In this example we search among 11 single layers. The goal is an in-plane Young's modulus of 82.5 N/m, within 3.0 N/m. We run PET-OMat-S calculations in UPET, one candidate after another. Here is a table of the mean nearest-neighbour distance for all candidates. The values come from earlier calculations.

| candidate | mean nearest-neighbour distance (Å) |
|---|---|
| Mo4Te4Se3S | 2.567 |
| NbReS4 | 2.418 |
| GaHgSeS | 2.514 |
| ZrWSe4 | 2.590 |
| InBr | 3.025 |
| Si | 2.247 |
| CrSe2 | 2.493 |
| ZrSnSe4 | 2.714 |
| Ti2BrN2Cl | 2.248 |
| HfTiSe4 | 2.605 |
| NbMoS4 | 2.434 |

Earlier results for single layers show a trend. Those with a larger mean nearest-neighbour distance mostly have a lower in-plane Young's modulus. We use this to guide our choice. First we calculate CrSe2. The result is 29.0 N/m. The target is higher than this. We move to a crystal with a smaller mean nearest-neighbour distance. That is Ti2BrN2Cl, at 2.248 Å. The result is 109.9 N/m. The result is above what we want. We turn to NbMoS4, which has a larger mean nearest-neighbour distance of 2.434 Å. Its calculation gives 83.1 N/m. This crystal is the one we wanted. The search ends after three runs.